### Search over biaxial strain in the (001) plane for a target in-plane stress in Zr2TiMoN4 (I-4m2)

Calculations with PET-OMAD-S in UPET 0.3.1 were used to determine at which biaxial strain in the (001) plane the in-plane stress of Zr2TiMoN4 (I-4m2) comes to -14.2 GPa, within 1.0 GPa. Runs are available at -2, -1, +1 and +2 % and at no other settings, which means the setting in question can only be one of these.

At -1 %, the first value obtained is -7.1 GPa. It is known that more stretching needs more tensile stress. With the current value too high, this pointed the search toward -2 %, and the run there gave -14.8 GPa. This satisfies the tolerance, and the search is complete. Interpolated between the runs, the setting for exactly -14.2 GPa comes to about -1.92 %.